The following question is considered: which of 13 crystals of space group I-4m2 has a band gap of 1.5 eV, within 0.1 eV? The band gap is obtained with PW91 in SIESTA, one candidate after another. Prior to these calculations, the structures had been relaxed with PBEsol. Values of the mean atomic mass, known beforehand for every candidate, are collected in the following table.

```
candidate   mean atomic mass (u)
B5SbAs2P2                  38.76
BaCoPdAs2                  90.51
Al5SbAs2P2                 46.85
Si3GeSn2                   65.72
AlIn2P3                    58.26
KLiMnS2                    33.02
LuTaSi2O8                  45.01
BaFeCoAs2                  80.39
LaTaSi2O8                  42.00
KMnCuS2                    44.34
GeSb2Se4                   90.29
KMnAgS2                    53.21
YSc2InN4                   43.71
```

For crystals of space group I-4m2, a higher mean atomic mass has mostly been found to go with a smaller band gap in earlier results, and the choice of the next candidate is guided accordingly.

A value of 0.0 eV results for GeSb2Se4, the first candidate. This result is too low, so a crystal with a lower mean atomic mass is taken next: Si3GeSn2, with a mean atomic mass of 65.72 u. It gives 0.3 eV. Since the value falls short of the target, a candidate with a lower mean atomic mass is chosen, namely LuTaSi2O8 (45.01 u). The calculation yields 3.5 eV. A straight line through the last two results places the target at a mean atomic mass of about 57.95 u. Of the candidates left, AlIn2P3 comes nearest, with 58.26 u, and it gives 1.5 eV. This crystal is therefore the one that was sought, and the search ends.